Using VASP with PBEsol, we calculate the maximum zone-centre phonon frequency without LO shift of 12 crystals that contain potassium, one at a time, until one reaches 306.71 cm⁻¹ within 40.00 cm⁻¹. For each candidate, the volume per atom is already known from earlier calculations:

```
candidate  structure  volume per atom (Å³)
K2IBrO6           Cm                 16.87
K2AuP           Cmcm                 27.34
RbKS          P4/nmm                 32.64
KLiSe2      P6_3/mmc                 25.56
RbKSn2O3        R-3m                 22.01
KAlSiO4         P6_3                 14.50
KCuTe       P6_3/mmc                 27.97
KLiS2           P3m1                 23.53
KO2           I4/mmm                 16.20
KNaAl2Ge2       P4mm                 23.40
KLaHfO4       P4/nmm                 15.43
KNa2        P6_3/mmc                 46.69
```

Since earlier results for crystals that contain potassium mostly pair a larger volume per atom with a lower maximum zone-centre phonon frequency without LO shift, we choose candidates accordingly.

The first candidate is KAlSiO4, with a maximum zone-centre phonon frequency without LO shift of 1100.31 cm⁻¹. The value is above the target. The next candidate should have a larger volume per atom. RbKS has 32.64 Å³, and it gives 198.45 cm⁻¹. The last two results point, on a straight line, to a volume per atom of about 30.46 Å³. The nearest remaining crystal is KCuTe, with 27.97 Å³, giving 188.25 cm⁻¹. For KCuTe, the value went the wrong way despite its volume per atom, which shows that other factors matter too. The search goes on. Since the value falls short, we try KLiSe2, whose volume per atom is smaller at 25.56 Å³. It gives 242.55 cm⁻¹. A linear estimate from the last two points suggests a volume per atom near 22.71 Å³. Of those left, KNaAl2Ge2, at 23.40 Å³, comes closest and yields 320.54 cm⁻¹. This is the crystal we were after, which completes the search.